We look for a crystal among 9 crystals of space group R-3m whose phonon-limited electron mobility at 300 K is 324.2 cm²/(V s), to within 9.0 cm²/(V s). Each candidate is calculated in turn with r2SCAN, using VASP. Mobilities combine HSE06 bands (VASP) with GGA electron–phonon couplings (Quantum ESPRESSO).

The table below gives the band gap of the candidates, as obtained in earlier calculations.

| candidate | band gap (eV) |
|---|---|
| GaAuS2 | 0.975 |
| Ca2TeSe | 1.960 |
| Mg2TeSe | 1.023 |
| Ca2TeS | 1.768 |
| CaHfN2 | 0.909 |
| Sr2TeSe | 2.185 |
| CaZn3O4 | 2.202 |
| MgHfN2 | 1.641 |
| KScS2 | 2.148 |

For crystals of space group R-3m, previous results indicate that the phonon-limited electron mobility at 300 K is mostly lower where the band gap is larger. This trend is used to choose candidates. The first candidate is KScS2, and its phonon-limited electron mobility at 300 K comes out as 30.6 cm²/(V s). Since the value is too low, the next candidate is CaHfN2, with a smaller band gap of 0.909 eV. Its result is 327.9 cm²/(V s). This crystal is the one sought, and the search ends with two runs in total.